# Setting the volume per atom of GaAlAs2 (R3m) by means of the biaxial strain in the (0001) plane

At what biaxial strain in the (0001) plane does the volume per atom of GaAlAs2 (R3m) come to 24.4 Å³, within 0.1 Å³? Calculations with SevenNet-0 in SevenNet provide the answer. I could run the calculations only at the following settings: 0, +1.2, +2.4 and +3.6 %.

At 0 %, the first calculation yielded 23.6 Å³. The last result was too low, and because stretching a crystal usually gives it more volume, the following run used +2.4 %. It returned 24.4 Å³. This is within the tolerance, so the search ended there after two runs.